This search looks for a crystal with a band gap of 1.3 eV, within 0.1 eV, among 12 crystals that contain aluminium. The band gap is calculated with r2SCAN+rVV10 in VASP, one candidate at a time. Before these calculations, the structures had been relaxed with r2SCAN. The mean atomic mass of every candidate is already known and is listed below.

| candidate | structure | mean atomic mass (u) |
|---|---|---|
| AlGaO3 | R3c | 28.9 |
| Al3In5N8 | P3m1 | 47.9 |
| Sc2AlGa | P4/mmm | 46.7 |
| AlWB | Cmcm | 73.9 |
| Al2GaIn2N5 | I-4m2 | 42.3 |
| Sc2AlGaN4 | P2/m | 30.3 |
| AlRhRuMo | P4mm | 81.7 |
| Al2TeS | Fmmm | 53.4 |
| AlGaIn2O6 | P-6m2 | 42.2 |
| TaNbAl2O8 | Immm | 38.0 |
| AlIn2SbAs2 | Imm2 | 88.0 |
| Al2GaInSb3As | Pm | 84.8 |

In earlier results for crystals that contain aluminium, the mean atomic mass and the band gap mostly move in opposite directions. Candidates with a higher mean atomic mass are therefore expected to have a smaller band gap. This guides the choice.

1. Sc2AlGaN4 is calculated first. It gives 1.5 eV.
2. The target is lower than this result. The next choice is TaNbAl2O8, whose mean atomic mass is higher, at 38.0 u. It gives 2.0 eV.
3. The result for TaNbAl2O8 moved away from the target, against the rule of thumb. So the mean atomic mass is not all that counts. The search continues. Since the value is too high, the next crystal needs a higher mean atomic mass. Sc2AlGa has a mean atomic mass of 46.7 u. Its calculated value is 0.0 eV.
4. The linear estimate through the last two points is a mean atomic mass of about 41.0 u. No remaining candidate matches it exactly. AlGaIn2O6 is nearest, at 42.2 u, and gives 2.5 eV.
5. A linear estimate from the last two results points to a mean atomic mass of about 44.4 u. The closest remaining candidate is Al2GaIn2N5, with 42.3 u. Its result is 1.3 eV.

The sought crystal has been found. No further candidates are checked.